Which of 10 films with (110) faces has an ionisation energy of 5.68 eV, to within 0.05 eV? We calculate the ionisation energy one candidate at a time with PBEsol in GPAW.

For each candidate the band gap is already known from earlier calculations:

```
candidate,crystal structure,film,band gap (eV)
Ge3Sn(110),C2/m,"4.0 Å, H-capped",2.20
BP(110),zinc blende,16.0 Å,0.28
TiSnSe4(110),Imma,7.8 Å,0.24
ZnS(110),zinc blende,15.2 Å,2.28
CaCl2(110),fluorite,4.7 Å,4.77
MgCdSe2(110),I-42d,4.2 Å,2.43
CsCl(110),CsCl type,17.2 Å,4.51
CsLi2Cl3(110),Cmcm,14.6 Å,5.35
Ga2GeTe(110),I-42d,16.8 Å,0.51
AlP(110),–,"10 Å, P at the surface",0.90
```

Earlier results for films with (110) faces show that those with a larger band gap mostly have a higher ionisation energy. This guides the choice of candidates. For ZnS(110), the first candidate, the ionisation energy is 6.04 eV. Since the value is too high, we move to AlP(110), which has a smaller band gap (0.90 eV). The result is 5.71 eV. The search ends here, since this crystal is the one sought.